**Finding the strain along [001] under uniaxial stress that gives HfO2 (P4_2/nmc) a set band gap**

The band gap of HfO2 (P4_2/nmc) depends on the strain along [001] under uniaxial stress. We look for the setting that gives 4.560 eV, within 0.010 eV. Each run uses PBEsol in Quantum ESPRESSO 7.5. We restrict the search to the settings we can compute, which are -2.4, -1.2, 0, +1.2 and +2.4 %.

The first run, at 0 %, gives 4.637 eV. This is above the target. We do not yet know the direction, so a second run at +1.2 % follows. It yields 4.652 eV.

The step makes things worse. We reverse and try -1.2 %. This gives 4.554 eV. The result is within the tolerance, so no further run is needed.